The biaxial strain in the (001) plane at which the density of Ge (diamond) attains 5.30 g/cm³, within 0.01 g/cm³, was located by means of Tersoff calculations in LAMMPS 22 Jul 2025. Runs are available at -1, -0.5, 0, +0.5 and +1 % and at no other settings.

The first calculation, at -1 %, gave 5.40 g/cm³.

It is known that stretching a crystal usually lowers its density. With the current value too high, the search moved to 0 %, where the result was 5.33 g/cm³.

The last two results, joined by a straight line, point to about +0.43 %. A calculation at the nearest available setting, +0.5 %, gave 5.29 g/cm³.

The result is within the tolerance, and no further runs were needed. In total the search took three runs.